**Searching crystals of space group P4mm for a given formation energy**

The task is to find, among 14 crystals of space group P4mm, one whose formation energy is -0.35 eV/atom to within 0.07 eV/atom. Each candidate is calculated separately with PBEsol in the unnamed code.

We begin from earlier calculations, which give the following mean nearest-neighbour distance for the candidates.

| candidate | mean nearest-neighbour distance (Å) |
|---|---|
| AlNiRuMo | 2.5370 |
| Mg2ZnHgS4 | 2.5440 |
| Mg2ZnHgO4 | 2.0566 |
| Al3AgPtRh | 2.6202 |
| ZrTi2TaN4 | 2.1022 |
| Pb4TeSe2S | 2.9435 |
| ZrTiPb2O6 | 2.0622 |
| Ag3Ir3Sb2 | 2.7812 |
| NbCuRhRu | 2.6107 |
| TiAlNiRh | 2.5530 |
| TiCuPtW | 2.6317 |
| Mg2ZnHgSe4 | 2.6262 |
| AlGaCo2Cu2Ru2 | 2.4785 |
| TaWSi2Ge2 | 2.6597 |

The choice is guided by earlier results for crystals of space group P4mm, in which a larger mean nearest-neighbour distance mostly comes with a higher formation energy.

The first candidate is Mg2ZnHgSe4, with a formation energy of -0.72 eV/atom. Too low. A larger mean nearest-neighbour distance should help, so the next candidate is Ag3Ir3Sb2, with a mean nearest-neighbour distance of 2.7812 Å. It gives 0.19 eV/atom. A straight line through the last two results puts the target at a mean nearest-neighbour distance of about 2.6892 Å. Among the remaining candidates, TaWSi2Ge2 comes nearest, with 2.6597 Å, and gives -0.30 eV/atom. Since this result lies within the tolerance, this crystal is the one sought.